To find the pressure at which the lattice parameter c of B2PN (P3m1) comes to 18.56 Å (within 0.06 Å), I ran PBE+D3(BJ) calculations in VASP 6.6.1. As for the grid, it covers 0, 1.5, 3 and 6 GPa and nothing in between, since no other settings could be run.

I began at 0 GPa and got 18.99 Å.

Given that pressure usually shortens the lattice parameters and that the result is too high, 1.5 GPa is next. That run returned 18.58 Å. With that, the target is met within tolerance and no further runs are needed.